For Si (diamond), the thickness of a hydrogen-capped film with (111) faces was sought at which the electron affinity equalled 3.544 eV to within 0.020 eV. The runs used HSE06@PBE in GPAW. The crystal structures had been relaxed with PBEsol before these calculations. The workflow allowed runs at 6.3, 9.4, 12.5 and 15.7 Å and at no other settings.

A first calculation was made at 6.3 Å. The result was 3.196 eV.

The first run sat at one end of the range of settings and fell short of the target. With settings left on one side only, 12.5 Å was chosen next. It gave 3.499 eV.

The last step had gone the right way but not far enough, so the next run was made at 15.7 Å, further on. It gave 3.556 eV.

This value was accepted as within the tolerance, which ended the search.